The question here is which of 11 crystals of three elements has a minimum direct gap of 3.75 eV, within 0.10 eV. We calculate the minimum direct gap one candidate at a time with r2SCAN+D3(BJ) in VASP. The geometry of each crystal comes from an earlier relaxation with PBEsol.

Here is the mean atomic mass of each candidate, known before the search starts.

| candidate | structure | mean atomic mass (u) |
|---|---|---|
| Ga3InAs4 | Amm2 | 78.0 |
| Al3GaSb4 | R3m | 79.7 |
| ZnCdO2 | P-4m2 | 52.4 |
| SiGeSn2 | R3m | 84.5 |
| Bi2SO2 | I4/mmm | 96.4 |
| Ba2SnO4 | I4/mmm | 65.3 |
| SiGeO4 | I4_1md | 27.5 |
| Al3Sb2As | I-4m2 | 66.6 |
| Mg6ZnO7 | C2/m | 23.1 |
| SiGe3O8 | R-3 | 31.2 |
| Al2CS | P3m1 | 24.5 |

Earlier results give a useful rule for crystals of three elements: where the mean atomic mass is higher, the minimum direct gap is mostly smaller. We let this guide the choice.

Our first choice is SiGe3O8, and we get 2.27 eV.

As the result falls short of the target, Mg6ZnO7, with a lower mean atomic mass of 23.1 u, is calculated next and gives 4.87 eV.

A straight line through the two latest results crosses the target at a mean atomic mass of about 26.6 u. So we pick SiGeO4, with 27.5 u, and get 3.80 eV.

So this crystal is the one we wanted, and we are done.